Calculations with PBEsol in GPAW 26.7.0 are used to identify the share of Pb replaced by Sn that brings the mean nearest-neighbour distance of PbS (rock salt) to 2.91 Å, within 0.01 Å. For this purpose, computations are limited to the values 0, 25, 50, 75 and 100 %.

At 0 %, the first run produces a value of 2.95 Å.

At the limit of the range the value obtained was higher than required. The search therefore moves inward to 25 %, for which the calculation gives 2.93 Å.

Drawing a straight line through the two most recent runs gives an estimate of about 50 %. Of the available settings, 50 % lies nearest, and the run there gives 2.91 Å.

This agrees with the target within the tolerance, so no further calculation is required.

For reference, the runs are tabulated below in the order of their execution.

```
share replaced (%)  mean nearest-neighbour distance (Å)
0                                                  2.95
25                                                 2.93
50                                                 2.91
```